The goal is a density of 5.2 g/cm³ for Si3Ge5 (P-43m), within 0.1 g/cm³, by adjusting the share of Si replaced by C. The runs below were done with PBEsol in VASP. Only the following settings can be run: 0, 33.3, 66.7 and 100 %.

The first run, at 100 %, gives 5.8 g/cm³. The first run used a setting at one end of the range, and its value came out too high. That leaves only the settings on one side, so the next run uses 33.3 %. It gives 4.7 g/cm³. A linear estimate based on the last two runs suggests 64 %. The closest setting is 66.7 %, and the calculation there gives 5.2 g/cm³. At 66.7 % the result, 5.2 g/cm³, is close enough to 5.2 g/cm³, so the search ends after three runs.